This section looks at the maximum atomic spin moment of Mn6ZnGeC2 (P4/mmm). We look for the strain along [001] under uniaxial stress where it equals 1.65 μB, within 0.01 μB. All runs use LDA in VASP 6.6.1. The runs are limited to 0, +0.5, +1 and +1.5 %.

We start at 0 %. The result is 1.54 μB. The search started at one end of the range, and the result was too low. That leaves only the settings on one side. I chose +0.5 % for the next run. The result was 1.57 μB. We draw a straight line through the last two results. It meets the target at about +1.83 %. So we run at +1.5 %, the closest available setting, and get 1.64 μB. So the target of 1.65 μB is met within the tolerance. It took three runs.